LiH (rock salt): solving for the share of Li replaced by Na at a given mean nearest-neighbour distance

Find the share of Li replaced by Na for which the mean nearest-neighbour distance of LiH (rock salt) is 1.99 Å, to within 0.02 Å. The mean nearest-neighbour distance comes from PBEsol calculations in VASP. The available settings are 0, 25, 50, 75 and 100 %. There are no runs at any other setting.

The first run is at 100 % and gives 2.40 Å. Too high at an extreme setting means the search can only move one way. The next run uses 75 % and returns 2.32 Å. Same direction, one step further: 25 %, with 2.12 Å. Closer, but not there yet. Further in the same direction, at 0 %, we get 1.99 Å. That meets the target of 1.99 Å within the tolerance, which ends the search.

The table lists every run described above, in the order in which they were made.

```
share replaced (%),mean nearest-neighbour distance (Å)
100,2.40
75,2.32
25,2.12
0,1.99
```